## Ga2SeS (single layer): finding the biaxial strain in its plane that gives the wanted film height

For Ga2SeS (single layer), which biaxial strain in its plane gives a film height of 4.86 Å? A result within 0.01 Å counts. We find out with PBE in GPAW. Keep the available settings in mind. They are 0, +1, +2 and +3 %, and nothing in between.

Our first setting is +1 %. It gives 4.90 Å. The result is too high. To see which way to go, we need a second run. At +2 % we get 4.86 Å. This is close enough to the target of 4.86 Å, and we stop after two runs.